Using PBE in VASP, we calculate the transverse speed of sound of 9 crystals that contain lithium one by one until a value of 3.185 km/s, within 0.080 km/s, is found. The table below gives the mean atomic mass of each candidate, which is known beforehand.

| candidate | structure | mean atomic mass (u) |
|---|---|---|
| LiAsO2 | R-3m | 28 |
| LiIn2Rh | Heusler | 85 |
| LiSbF4 | R-3m | 34 |
| LiIn2Ir | Heusler | 107 |
| LiTa2AgO6 | R3 | 57 |
| CaLiMg2 | P4/mmm | 24 |
| LiCd3 | Cu3Au type | 86 |
| LiGaC | P6_3/mmc | 30 |
| Na3LiI4 | P-43m | 73 |

To guide the choice, we rely on earlier results for crystals that contain lithium: in these, a higher mean atomic mass is mostly found together with a lower transverse speed of sound.

Our first calculation is for Na3LiI4, and the result is 0.917 km/s. The result lies below the target, and we therefore turn to a crystal with a lower mean atomic mass: CaLiMg2, whose mean atomic mass is 24 u. It gives 3.329 km/s. The linear estimate from the last two results is a mean atomic mass of about 27 u. Among the remaining crystals, LiAsO2, with 28 u, is nearest, and its value is 3.220 km/s. This is close enough to the target of 3.185 km/s, so this is the crystal we set out to find.